The aim of this numerical experiment is to find, among 11 films with (111) faces that contain cobalt, one whose work function is 5.164 eV within 0.060 eV. The work function is calculated with PBEsol in VASP, one candidate at a time. The following table lists the mean nearest-neighbour distance of each candidate, as known from earlier calculations.

| candidate | crystal structure | film | mean nearest-neighbour distance (Å) |
|---|---|---|---|
| Co(111) | – | 10 Å, Co at the surface | 2.413 |
| Co3W2Si4(111) | – | 9 Å, W at the surface | 2.305 |
| Co3Pt(111) | Cu3Au type | 8.3 Å | 2.456 |
| Ti2Co3Si4(111) | – | 9 Å, Ti at the surface | 2.292 |
| TaCo2Si3(111) | – | 12 Å, Ta at the surface | 2.310 |
| Co2Pd3(111) | – | 11 Å, Co at the surface | 2.567 |
| FeCo(111) | – | 8 Å, Fe at the surface | 2.439 |
| Co3Cu2Si4(111) | – | 9 Å, Cu at the surface | 2.250 |
| CoSi2(111) | fluorite | 9.2 Å | 2.288 |
| CoCu(111) | – | 8 Å, Co at the surface | 2.493 |
| Co3Pd2(111) | – | 10 Å, Pd at the surface | 2.437 |

The choice of candidate follows a trend seen in earlier results for films with (111) faces that contain cobalt: where the mean nearest-neighbour distance is larger, the work function is mostly larger as well.

We begin with Co3Pt(111), and the calculation gives 5.258 eV. Since the result lies above the target, we turn to a crystal with a smaller mean nearest-neighbour distance, namely FeCo(111) at 2.439 Å. It gives 5.249 eV. This is too high, so the next candidate should have a smaller mean nearest-neighbour distance. We choose Co3Pd2(111), whose mean nearest-neighbour distance is 2.437 Å, and obtain 5.110 eV. That agrees with the target of 5.164 eV closely enough, so this is the crystal in question, and the search stops.